Selecting among crystals that contain phosphorus a crystal with a chosen band gap

The task is to find, among 13 crystals that contain phosphorus, a crystal whose band gap is 4.48 eV, allowing a deviation of 0.09 eV. We calculate the candidates one after another with HSEsol in the unnamed code. Before these calculations were made, the structures were relaxed with PBEsol. The following table lists the known mean atomic mass of each crystal.

| candidate | mean atomic mass (u) |
|---|---|
| K4CdP2 (R-3m) | 47.2 |
| AlGa3P4 (R3m) | 45.0 |
| AlIn4Sb2P3 (Cm) | 82.3 |
| CuSnP2 (I-42d) | 61.1 |
| GaBP2 (R3m) | 35.6 |
| Cd6As3P (R-3m) | 93.0 |
| InAgPBr (I2_12_12_1) | 83.4 |
| GaAlP2 (Pmc2_1) | 39.7 |
| Al2InAsP2 (Cm) | 50.9 |
| Al3In2As2P3 (Cm) | 55.3 |
| Al6Sb3As2P (P31m) | 59.0 |
| Na4TiP2O9 (Cmme) | 21.6 |
| Al6Sb3AsP2 (P31m) | 55.3 |

Among crystals that contain phosphorus, a higher mean atomic mass has mostly gone together with a smaller band gap in earlier results. This helps us decide which candidate to try next. To begin with, we calculate Al3In2As2P3 and find a band gap of 1.61 eV. Because this is too low, the next run is for Na4TiP2O9, a crystal with a lower mean atomic mass (21.6 u). It yields 4.51 eV. We have found a suitable crystal: Na4TiP2O9, with 4.51 eV. This took two runs altogether.